You vary the biaxial strain in the (010) plane for Si3SnO8 (Immm) until its band gap comes to 3.8 eV within 0.1 eV. The calculations run in CP2K 2026.2 with PBE+D3. The structures come from an earlier relaxation with PBEsol, not with the method used here. You can run the calculation only at -3, -1.5, 0, +1.5 and +3 %.

Run one uses +3 % and returns 2.7 eV. The first value is too low, and the setting behind it already lies at the edge of the range. The remaining candidates all lie on one side, and +1.5 % comes next. It yields 3.1 eV. From a linear estimate, the target lies at about −1.1 %. You run the nearest setting, −1.5 %, which gives 3.8 eV. That meets the target within the tolerance. The search ends here, after three runs.